# Finding a crystal with a given band gap among crystals of space group Cm

Among 11 crystals of space group Cm, which one has a band gap of 1.90 eV, within 0.06 eV? Calculations with PBE+D3(BJ) in CP2K check one candidate at a time. Each candidate has a known formation energy from earlier calculations. See the table.

```
candidate       formation energy (eV/atom)
Al4As3P                            −0.4488
Al2SbBr                            −0.1978
InBiS3                             −0.4599
GaB3P2N2                           −0.2477
In6Se5S                            −0.5163
AlGa3In2Sb2As4                     −0.1805
Cd3Te2Se                           −0.4046
MgZn2CdS4                          −0.9750
GaAlSb2                            −0.0811
Si3Ge5Sn4                           0.0962
Cd6Te3Se2S                         −0.4579
```

For crystals of space group Cm, those with a higher formation energy mostly have a smaller band gap. This guides the choice.

The first candidate is GaAlSb2. Its band gap comes out as 0.32 eV.

This is too low, so we need a lower formation energy. MgZn2CdS4 has −0.9750 eV/atom. Its result is 1.92 eV.

So this is the crystal we wanted. It meets 1.90 eV.